Target for GeTe (R3m): band gap of 0.448 eV, tolerance 0.007 eV. The setting varied is pressure. Calculations use r2SCAN in VASP 6.6.1. Runs are possible only at 0, 0.5, 1 and 2 GPa.

The starting run, at 0 GPa, yields 0.583 eV.

Run one sat at the edge of the available settings and came out too high. With one side left to search, 0.5 GPa is next. Result: 0.553 eV.

A straight line through the last two runs reaches the target near 2.25 GPa. Nearest available setting 2 GPa gives 0.446 eV.

That meets the target of 0.448 eV within tolerance. Search closed after three runs.

All runs described above are listed below in the order they were made.

```json
[
  {"pressure (GPa)": 0, "band gap (eV)": 0.583},
  {"pressure (GPa)": 0.5, "band gap (eV)": 0.553},
  {"pressure (GPa)": 2, "band gap (eV)": 0.446}
]
```